We ask at which biaxial strain in the (111) plane the density of Si (diamond) reaches 2.251 g/cm³, within 0.008 g/cm³, and answer with rev-vdW-DF2 calculations in VASP. We restrict the search to 0, +1.5, +3 and +4.5 %, since these are the only settings at which a run is possible.

At 0 %, our first run yields 2.298 g/cm³. The last value is too high, and stretching a crystal usually lowers its density. So we step to +1.5 %, where the calculation returns 2.245 g/cm³.

This result meets the target within the tolerance, and the search ends. Exactly 2.251 g/cm³ corresponds, by interpolation between the runs, to about +1.33 %.